**A worked example: the density of states near the Fermi level of AlCoAg (I4mm) as a function of the thickness of a film with (110) faces**

Suppose we need the density of states near the Fermi level of AlCoAg (I4mm) to be 0.92 states/eV per atom, to within 0.01 states/eV per atom. At which thickness of a film with (110) faces does that happen? Calculations with PBEsol in the unnamed code can tell us. Before you choose, check which settings are available. The calculations exist only for 6.1, 8.2, 10.2 and 12.2 Å.

The first calculation, at 8.2 Å, gives 0.82 states/eV per atom. Since the result is too low and a single run cannot show the direction, we try 12.2 Å next, which gives 0.67 states/eV per atom.

That moved away from the target. We therefore switch to the other side and try 6.1 Å, which gives 0.93 states/eV per atom. This result is close enough to the target of 0.92 states/eV per atom, and the search stops here after three runs.